For HgO (rock salt), the question is which pressure yields a density of 12.9 g/cm³ within 0.1 g/cm³. Calculations with AM05, carried out in Quantum ESPRESSO 7.5, provide the answer. No settings other than 0, 4, 8, 12 and 16 GPa were considered in the runs.

A first calculation at 16 GPa gives a value of 13.9 g/cm³. The current value is too high, and the physics offers a clear guide here: pressure raises the density. Following this, the search turns to 12 GPa, where the value is 13.6 g/cm³. A straight line through the last two runs reaches the target at about 2.7 GPa. The nearest available setting is 4 GPa, which gives 12.9 g/cm³. With the result now inside the tolerance, the search ends. It required three runs in all.

For reference, all of these runs are collected in the following table in the order they were made.

```
pressure (GPa)  density (g/cm³)
16                         13.9
12                         13.6
4                          12.9
```